We want to find the strain along [111] under uniaxial stress at which the volume per atom of CaO (rock salt) comes to 14.00 Å³, to within 0.01 Å³, and use rev-vdW-DF2 calculations in CP2K for this purpose. We cannot choose the setting freely, because runs are possible only at -1.6, -0.8, 0, +0.8 and +1.6 %.

The search begins at +0.8 %, where the value is 14.07 Å³. As stretching a crystal usually gives it more volume, and the present value is too high, the search moves towards 0 %. With this setting we obtain 14.00 Å³. This is within the tolerance of the target, so the search ends here.